## A worked example: pressure and the change in volume per atom of Si4Ge2PbC3 (R3m)

The task is to find the pressure at which Si4Ge2PbC3 (R3m) has a change in volume per atom of -5.302 %. A result within 0.200 % counts. We use r2SCAN+rVV10 in VASP. Our choice is limited to 2, 4, 6 and 8 GPa. Any other setting is outside what we can compute.

First try: 2 GPa. This gives -2.127 %. We started at the extreme setting. The value was too high. So we can only move in one direction, and 4 GPa comes next. It gives -3.846 %. Draw a straight line through the last two runs. It reaches the target at about 5.7 GPa. The nearest available setting is 6 GPa. It gives -5.350 %. That does it. The setting 6 GPa gives -5.350 %, which meets the target of -5.302 %, after three runs.